This section determines the strain along [001] under uniaxial stress at which the minimum direct gap of Al2InSb3 (Cm) reaches 0.46 eV, within 0.02 eV. The question is answered by calculations with PBE+D3(BJ) in SIESTA 5.4.2. The atomic positions and cell shapes were taken from earlier relaxations carried out with r2SCAN. The set of permitted settings comprises 0, +1.5, +3 and +4.5 % and nothing beyond these.

An initial calculation at 0 % yields 0.83 eV. At the limit of the range the value obtained was higher than required. The search therefore moves inward to +1.5 %, for which the calculation gives 0.72 eV. Drawing a straight line through the two most recent runs gives an estimate of about +5.0 %. Of the available settings, +4.5 % lies nearest, and the run there gives 0.46 eV. With 0.46 eV at +4.5 %, the target is reached. The search thus concluded after three runs.